### Dependence of the band gap of SnPbO3 (cubic perovskite) on pressure

For SnPbO3 (cubic perovskite), the pressure is sought that gives a band gap of 1.256 eV, with a tolerance of 0.030 eV. All runs use LDA in PySCF 2.15.1. Structural relaxation preceded these calculations and was done with PBE. The protocol allows calculations at 0, 3, 6 and 9 GPa and at no intermediate or further settings.

Starting at 6 GPa, the calculation yields 1.047 eV. Too low. To learn which direction raises it, the next run is at 9 GPa, which gives 1.250 eV. This meets the target of 1.256 eV within the tolerance, and the search stops here.